At which shear strain between [010] and [001] does the band gap of GeSnS4 (P2/m) come to 1.525 eV, within 0.010 eV? This is determined with HSE06@PBE in GPAW. The geometries were taken from an earlier relaxation with PBE+D3(BJ). No settings other than 0, +2.25, +4.5 and +6.75 % were considered in the runs.

Starting at +6.75 %, a value of 1.288 eV is obtained.

The first run was made at the extreme setting and gave a value that is too low, so only settings on one side remain. The next run, at +2.25 %, gives 1.523 eV.

This is within the tolerance, and the search is ended.